This search varies the biaxial strain in the (001) plane for WSi2 (I4/mmm) until its density comes within 0.02 g/cm³ of 9.95 g/cm³. Each run uses MACE-MPA-0 in MACE. Runs are possible only at -2.4, -1.6, -0.8 and 0 %.

The first try uses 0 % and yields 9.83 g/cm³.

The current result is too low. It is known that stretching a crystal usually lowers its density. This points to −0.8 %, which gives 9.95 g/cm³.

This meets the target of 9.95 g/cm³ within the tolerance, and the search stops.